Which number of layers gives MoS2 (R3m) a band gap of 1.88 eV, allowing 0.01 eV? The answer comes from calculations with non-SCC DFTB+LJ, run in DFTB+. The crystal structures had been relaxed with PBE+D3(BJ) before these calculations. Runs can only be done at 1, 2, 3 and 4 layers. Nothing in between is available.

We start at 1 layer and obtain 2.13 eV.

With the first run at an extreme setting giving too high a value, there was only one way to go, and 3 layers was run next, giving 1.88 eV. The target of 1.88 eV is met within the tolerance, and the search finishes after two runs.